### Searching crystals with the antifluorite structure for a target transverse speed of sound

Calculations with UPET at the PET-OMat-S level are applied to 11 crystals with the antifluorite structure, one at a time, to find a crystal whose transverse speed of sound is 2.5 km/s within 0.1 km/s. For all candidates the mean atomic mass is available in advance, as the following table shows.

| candidate | mean atomic mass (u) |
|---|---|
| Fe2Ni | 56.79 |
| Ca2Sn | 66.29 |
| In2Au | 142.20 |
| In2Pt | 141.57 |
| Li2S | 15.31 |
| In2Ni | 96.11 |
| Cu2C | 46.37 |
| Al2Pt | 83.01 |
| In2Cu | 97.73 |
| Mg2Ge | 40.41 |
| Ru2P | 77.70 |

Since earlier results for crystals with the antifluorite structure show that those with a higher mean atomic mass mostly have a lower transverse speed of sound, the mean atomic mass of each candidate offered a guide to where its transverse speed of sound would lie.

Li2S is taken as the first candidate and yields 4.5 km/s. Too high a result leads next to Al2Pt, whose mean atomic mass of 83.01 u is higher, and the calculation gives 1.6 km/s. Joining the last two results by a straight line suggests a mean atomic mass near 62.00 u. The nearest remaining candidate is Ca2Sn, with 66.29 u, for which the result is 2.6 km/s. This value matches the target of 2.5 km/s within the tolerance, so this crystal is the one sought.